# On the biaxial strain in the (001) plane needed for a given density in MgZnF4 (Cmmm)

The question here is the biaxial strain in the (001) plane at which MgZnF4 (Cmmm) attains a density of 4.145 g/cm³, within 0.007 g/cm³, and it is answered by calculations with PET-OMAD-S in UPET 0.3.1. Runs could be performed at -2.25, -1.5, -0.75 and 0 % and at no other settings.

The first run, at 0 %, gives 4.050 g/cm³. Here the value was too low, and stretching a crystal usually lowers its density. The next setting chosen on that basis was −0.75 %, giving 4.087 g/cm³. On a straight line through the two latest results, the target falls at about −1.93 %, and the run at −2.25 %, the nearest available setting, gives 4.159 g/cm³. Next comes −1.5 %, between −2.25 % and −0.75 %, whose results enclose the target. It gives 4.123 g/cm³. The search therefore ends without a match. Its closest result is 4.159 g/cm³, obtained with −2.25 %. The target of 4.145 g/cm³ lies between the results for −2.25 % and −1.5 %, and a straight line through them would reach it at roughly −1.96 %.

Below, each of the runs described in this section is listed in the order in which it was made.

| strain (%) | density (g/cm³) |
|---|---|
| 0 | 4.050 |
| −0.75 | 4.087 |
| −2.25 | 4.159 |
| −1.5 | 4.123 |